Which of the crystals that contain oxygen has the wanted density

Question: which of these 12 crystals that contain oxygen reaches a density of 5.843 g/cm³, within 0.200 g/cm³? I answer it by calculating candidates one by one with PET-OMat-S in UPET 0.3.1. The table lists the mean atomic mass, which I already have for all candidates.

| candidate | structure | mean atomic mass (u) |
|---|---|---|
| Ba3ZrTi2O9 | P4mm | 50 |
| HfTiV2O8 | C222 | 38 |
| Mg3Zn2CdO6 | Cm | 34 |
| AlCuO2 | P6_3/mmc | 31 |
| SrHfO3 | cubic perovskite | 63 |
| Sr2NiIrO6 | I4/m | 52 |
| SiO2 | P1 | 20 |
| Ru2SnPbO6 | P4/mmm | 62 |
| Li7BiO6 | R3 | 25 |
| PbSeO3 | P2_1/m | 67 |
| TaSbO5 | Pm | 55 |
| Ba2SrHf4PbO12 | I4/mmm | 74 |

Among crystals that contain oxygen, a higher mean atomic mass has mostly gone with a higher density in earlier results, and this guides my choice.

For TaSbO5, my first candidate, I obtain 6.426 g/cm³.

The value is too high, so the next candidate is Ba3ZrTi2O9, with a lower mean atomic mass of 50 u. It yields 5.887 g/cm³.

This crystal is the answer, and I need no further candidates.